The question is which of 15 crystals that contain zinc has an effective electron mass of 0.193 mₑ to within 0.010 mₑ. The effective electron mass is obtained candidate by candidate from LDA calculations in SIESTA 5.4.2. Before these calculations, the structures were relaxed with PBE, which is not the method used for the values themselves.

The following table gives the band gap of every candidate, as found in earlier calculations.

| candidate | band gap (eV) |
|---|---|
| Zn2CdSnO4 (C2/m) | 0.9 |
| ZnAl2Se4 (I-42m) | 1.8 |
| MgZnCd2Te4 (Cm) | 0.9 |
| ZnAlInO4 (R3m) | 1.8 |
| Zn4Si3GeN8 (P1) | 2.8 |
| MgZn4CdO6 (Cm) | 0.8 |
| MgZn2O3 (Cm) | 1.5 |
| Zn3SiO5 (P4/nmm) | 1.8 |
| MgZnSi2O6 (R3) | 4.3 |
| Mg2Zn2TeSe3 (P3m1) | 0.6 |
| ZnCdSn2O6 (R3) | 1.0 |
| MgZn4O5 (Cm) | 1.2 |
| Ca3ZnO4 (Pm-3m) | 1.1 |
| ZnSi2SnO7 (C2) | 2.8 |
| NaZnHCl2 (Pmmm) | 2.2 |

Since earlier results for crystals that contain zinc show that a larger band gap mostly comes with a larger effective electron mass, we choose the next candidate with this in mind.

We start with Zn4Si3GeN8 and obtain an effective electron mass of 0.305 mₑ. The result is too high, so we pick NaZnHCl2, which has a smaller band gap of 2.2 eV. Its calculation gives 0.729 mₑ. The result for NaZnHCl2 does not follow the expected trend and lies further from the target. So the band gap is not all that counts, and the search goes on. Since the result is above the target, we turn to a crystal with a smaller band gap, namely Mg2Zn2TeSe3 (0.6 eV). It gives 0.115 mₑ. Drawing a straight line through the last two results, we expect the target near a band gap of 0.8 eV. The closest remaining candidate is MgZn4CdO6 (0.8 eV), which yields 0.157 mₑ. That is too low, so the next candidate should have a larger band gap: ZnCdSn2O6, with 1.0 eV, which gives 0.153 mₑ. The result for ZnCdSn2O6 moved away from the target, against the rule of thumb, so the band gap is not all that counts. The search continues nonetheless. Since the result is below the target, we turn to a crystal with a larger band gap, namely MgZn4O5 (1.2 eV). It gives 0.188 mₑ. The search is thus finished after six runs, since this crystal is the one we set out to find.